The band gap of crystals of space group R-3 and the search for a match

The search covers 9 crystals of space group R-3. The goal is a band gap of 3.78 eV, within 0.10 eV. One by one, candidates get a PBE calculation in VASP. Past calculations have worked out the formation energy for each of these crystals. The table below collects them.

```
candidate,formation energy (eV/atom)
ZnCdC2S6,0.019
In6WO12,-1.684
La4Ti3O12,-3.363
Tl6SeO6,-0.636
NbCuO3,-1.901
LaScB2O6,-3.072
Al6WO12,-2.710
NaSbO3,-1.648
CaLa2SnO6,-2.841
```

Earlier results give a useful hint, at least for crystals of space group R-3. The formation energies and band gaps mostly move in opposite directions. So a candidate with a higher formation energy likely has a smaller band gap.

The first candidate is LaScB2O6. Its band gap comes out at 4.56 eV. The result is above the target. We turn to a crystal with a higher formation energy: Al6WO12, at -2.710 eV/atom. Its result is 3.07 eV. A linear estimate points to a formation energy near -2.882 eV/atom. The nearest remaining candidate is CaLa2SnO6, with -2.841 eV/atom. Its result is 3.83 eV. The result is within the tolerance of the target value. This crystal is the answer.